## Target minimum direct gap within crystals that contain arsenic

Among 13 crystals that contain arsenic, one with a minimum direct gap of 0.540 eV is sought. The tolerance is 0.050 eV. Calculations run one by one with the unnamed code and r2SCAN+D3(BJ)-ATM. Earlier calculations give the mean nearest-neighbour distance of each candidate. The table lists these values.

| candidate | structure | mean nearest-neighbour distance (Å) |
|---|---|---|
| Ga3As2P | Imm2 | 2.3845 |
| Al2SbAs | P3m1 | 2.5162 |
| As2H2C9S2Cl2 | P-1 | 1.4552 |
| Sr2ZnAsP | Cmc2_1 | 2.7149 |
| Al3AsP2 | P3m1 | 2.3767 |
| Al2GaAs3 | P3m1 | 2.4470 |
| AlGa2As2P | P3m1 | 2.4006 |
| GaAs | wurtzite | 2.4417 |
| Ga3SbAs2 | I-4m2 | 2.4929 |
| Ga5SbAs4 | Imm2 | 2.4612 |
| In2AsP | P-4m2 | 2.5777 |
| GaIn3Sb2AsP | Pm | 2.5568 |
| CaInAsO | P6_3mc | 2.2860 |

This search draws on earlier results for crystals that contain arsenic. In those, the minimum direct gap was mostly smaller when the mean nearest-neighbour distance was larger. The next candidate is chosen accordingly.

The search starts with Ga5SbAs4. The result is 0.598 eV.

The target is lower. Hence Ga3SbAs2 is tried, whose mean nearest-neighbour distance is larger at 2.4929 Å. Its value is 0.530 eV.

This crystal meets the target of 0.540 eV. The search ends here.